**Adjusting strain along [001] under uniaxial stress to reach a target density for NbCrN2 (Pmm2)**

At which strain along [001] under uniaxial stress does the density of NbCrN2 (Pmm2) come to 7.622 g/cm³ within 0.008 g/cm³? This was determined from a series of PBEsol calculations performed with VASP 6.6.1. Runs are available at -1.2, 0, +1.2 and +2.4 % and at no other settings.

At -1.2 %, the calculated value is 7.787 g/cm³.

The value obtained so far is too high. Since stretching a crystal usually lowers its density, the next run was made at 0 %, which gives 7.732 g/cm³.

A linear estimate based on the last two points places the target near +2.4 %. We therefore ran at +2.4 %, the closest setting available, and obtained 7.619 g/cm³.

This meets the target within the tolerance, and the search is therefore complete.